Runs with PBEsol in Quantum ESPRESSO 7.5 search for the pressure that brings the lattice thermal conductivity at 300 K of Li2S (antifluorite) to 24.1 W/(m K), within 1.0 W/(m K). The available settings are 0, 1.5, 3 and 6 GPa, and nothing in between can be run.

A first calculation at 0 GPa returns 13.3 W/(m K). Already at an end of the range, the first run gave a value that is too low. That leaves settings on one side only. Next is 1.5 GPa, which gives 16.5 W/(m K).

From the last two runs, a linear estimate gives roughly 5.1 GPa. 6 GPa is the nearest setting on offer, and it yields 27.2 W/(m K). Between 1.5 GPa and 6 GPa the value crosses the target. A run at 3 GPa, which lies between, gives 20.0 W/(m K). The search ends without a match. Between the neighbouring settings 3 GPa and 6 GPa the target of 24.1 W/(m K) is crossed, yet both results miss the tolerance. 6 GPa comes closest, at 27.2 W/(m K). Linear interpolation puts the target near 4.7 GPa.